We want the strain along [001] under uniaxial stress at which Y2Hf2O7 (Fd-3m) has a transverse strain of 0.3 %, with a tolerance of 0.1 %. Each run is a PBE calculation in GPAW 26.7.0. For this question, the set of allowed settings is fixed: -2, -1, +1 and +2 %.

Run 1 is at -2 % and gives 0.5 %. The next run uses +1 % and gives -0.2 %. This choice follows from two facts: the value so far is too high, and a crystal that is stretched in one direction usually shrinks across it. A straight line through the last two runs reaches the target at about -1.1 %. The nearest available setting is -1 %, and it gives 0.2 %. No further runs are needed, because this value is within the tolerance. In total, the search took three runs.